Calculations with PBEsol in VASP are used to determine the share of Pt replaced by Pd at which Pt8Si7Ge (Pm) has a mean nearest-neighbour distance of 2.4285 Å, to within 0.0004 Å. It should be kept in mind that the calculations were restricted to 0, 12.5, 62.5, 75 and 100 %.

The search opens with a run at 100 %, which gives 2.4394 Å.

A value that is too high at the very end of the range leaves only one direction open. The search accordingly moves to 62.5 %, where the result is 2.4295 Å.

The direction was correct, though the step was not large enough. At 12.5 %, further on, the value is 2.4284 Å.

The value falls within the tolerance, and the search stops here, having used three runs.

Interpolated between the runs, the setting for exactly 2.4285 Å is about 17.0 %.